Here's a search for the biaxial strain in the (001) plane at which C (diamond) has a shear modulus of 540 GPa (tolerance 2 GPa). All runs are PBEsol, done in Quantum ESPRESSO. We can only run at -2.25, -1.5, -0.75 and 0 %, which means the closest match among those is the best we can report.

I started at 0 % and got 529 GPa.

Since the first run used an extreme setting and its value was too low, the search can only move one way from there. The next run, with -0.75 %, gave 541 GPa. -0.75 % does it, with 541 GPa. The target of 540 GPa was reached in two runs.